Among 15 crystals that contain nitrogen, I looked for one with a formation energy of -1.232 eV/atom to within 0.060 eV/atom. The calculations were done with PET-OMat-S in UPET 0.3.1, one candidate at a time.

Here is the mean nearest-neighbour distance of each candidate, as known from earlier calculations:

| candidate | mean nearest-neighbour distance (Å) |
|---|---|
| VMo2N3 (Pmn2_1) | 2.122 |
| Hf2Nb2CN3 (Pm) | 2.214 |
| Ti3Ta3C4N2 (P4mm) | 2.168 |
| GaInN2 (P-3m1) | 2.094 |
| YGaN2 (Pmc2_1) | 2.046 |
| Hf5GeN8 (R-3m) | 2.093 |
| AlGa2N3 (P3m1) | 1.933 |
| Ta2N (CdI2 type) | 2.190 |
| GaAlN2 (R-3m) | 2.069 |
| AlIn3N4 (P3m1) | 2.070 |
| Al3P2N (I-4m2) | 2.178 |
| Hf2Ti3N5 (I4/mmm) | 2.117 |
| Lu3N2 (R-3m) | 2.337 |
| Si5PbN8 (Pm) | 1.771 |
| Fe2N3 (P-3m1) | 1.701 |

For crystals that contain nitrogen, earlier results suggest that the mean nearest-neighbour distance and the formation energy mostly move in opposite directions: a larger mean nearest-neighbour distance tends to mean a lower formation energy. I chose the candidates with this in mind.

1. First came Lu3N2. Its formation energy came out at -1.484 eV/atom.
2. The result lies below the target. The next candidate was Hf2Nb2CN3, with a smaller mean nearest-neighbour distance of 2.214 Å, and it gave -1.294 eV/atom.
3. From the two latest results, a straight line suggests a mean nearest-neighbour distance of roughly 2.174 Å. Among the remaining candidates, Al3P2N is closest with 2.178 Å. Its result was -0.678 eV/atom.
4. Too high, so the search moved to a larger mean nearest-neighbour distance. The next candidate, Ta2N with 2.190 Å, gave -0.840 eV/atom.

The short version is that the search found nothing. Its guiding rule and the values we have so far point to a mean nearest-neighbour distance between 2.190 Å and 2.214 Å for the crystal we are after. Among the candidates still untried, none has a value in that interval. Of everything we computed, Hf2Nb2CN3 was nearest, at -1.294 eV/atom.